The band gap of 14 crystals that contain aluminium is calculated one by one with TPSS in VASP until one comes to 0.6 eV within 0.1 eV. The geometries were relaxed with PBEsol prior to these calculations. Each candidate with its known mean atomic mass:

| candidate | mean atomic mass (u) |
|---|---|
| Al5GaN6 (P3m1) | 24.1 |
| Al3InO6 (R3) | 29.2 |
| LaAl2BiO6 (P-3m1) | 49.8 |
| Sc3AlIn2N6 (Cm) | 39.6 |
| Al3BAs4 (R3m) | 48.9 |
| Al2InSb2As (I-4m2) | 81.2 |
| Al2GaSb2As (Imm2) | 73.7 |
| Sc2AlBiO6 (P-6m2) | 42.2 |
| AlRu3 (Immm) | 82.5 |
| CaAl2Ge2 (P-3m1) | 47.9 |
| HfAlCu2 (Heusler) | 83.1 |
| HfAlPd2 (Heusler) | 104.6 |
| AlCoO3 (R-3) | 26.8 |
| TiAl (WC type) | 37.4 |

The candidates are crystals that contain aluminium. Earlier results for crystals that contain aluminium indicate that a higher mean atomic mass mostly comes with a smaller band gap, and this guides which candidate is tried.

First candidate: HfAlPd2, giving 0.0 eV. This is too low, so a crystal with a lower mean atomic mass is next: HfAlCu2, with 83.1 u. It gives 0.0 eV. The result falls short of the target. Next is Al2GaSb2As, whose mean atomic mass is lower at 73.7 u, and it gives 0.6 eV. This crystal is the one sought, and the search ends after three runs.